At what strain along [1-100] under uniaxial stress does the density of AlGa2InO6 (R3) come to 6.10 g/cm³ (within 0.01 g/cm³)? To find out, we ran PBEsol calculations in VASP 6.6.1. Only a fixed set of settings is available for runs, namely -3, -1.5, 0, +1.5 and +3 %.

Our first run is at 0 %, with a result of 6.17 g/cm³. Running +1.5 % next gives 6.13 g/cm³. The choice of side comes from the fact that stretching a crystal usually lowers its density, and the value before it was too high.

Drawing a straight line through the last two results puts the target near +2.6 %. We run the closest setting, +3 %, and get 6.10 g/cm³. With that, the result is inside the tolerance and no further runs are needed.